Finding the pressure that gives Na2Li2SeO (R3m) a chosen minimum direct gap

Which pressure yields a minimum direct gap of 4.314 eV (within 0.030 eV) for Na2Li2SeO (R3m)? We answer with GLLB-SC calculations in GPAW. The calculations start from structures already relaxed with PBEsol. The set of possible settings consists of 0, 3, 6 and 12 GPa and nothing in between.

The first run, at 0 GPa, gives 4.192 eV.

The run at the extreme setting returns a value below the target. This leaves settings on one side only, and the next candidate there is 3 GPa. It yields 4.306 eV.

The result meets the target 4.314 eV within the tolerance, and we stop here after two runs.